The search covers 11 crystals that contain lead for an effective hole mass of 0.57 mₑ, within 0.02 mₑ. Each candidate is run separately with PBEsol in GPAW.

The table lists the minimum direct gap of each candidate, as known from earlier calculations.

```
candidate                  minimum direct gap (eV)
PbSeO4 (C2/c)                                 3.40
HfTiPb2O6 (Fm-3m)                             2.42
CaZr2PbO6 (Amm2)                              3.27
Ba2WPbO6 (I4/m)                               1.90
HfSi2PbO8 (Imm2)                              1.45
ZrHfTiPb3O9 (P3m1)                            2.73
KPbCl3 (cubic perovskite)                     1.75
CdPbSe2 (Pmn2_1)                              0.95
Li2SnPbI6 (P4/mmm)                            0.45
ZrTi2Pb3O9 (P4mm)                             2.00
PbGeO3 (C2/m)                                 1.43
```

For crystals that contain lead, earlier results suggest that the effective hole mass is mostly larger where the minimum direct gap is larger, so the choice follows the minimum direct gap. Starting with CdPbSe2, the calculated effective hole mass is 0.35 mₑ. To go up, the next choice is PbGeO3, whose minimum direct gap of 1.43 eV is larger. It gives 0.58 mₑ. This crystal fits the target, so the search stops here.